The search concerned Zr (hcp): at which pressure would its lattice parameter a be 3.158 Å, within 0.004 Å? It was carried out with PBEsol in the unnamed code. Only the settings 0, 2, 4 and 6 GPa were open to calculation.

A first run was made at 0 GPa. It gave 3.184 Å.

The value obtained so far was too high. Since pressure usually shortens the lattice parameters, the next run used 2 GPa, which gave 3.159 Å.

This lay within the tolerance of the target, and the search ended there after two runs.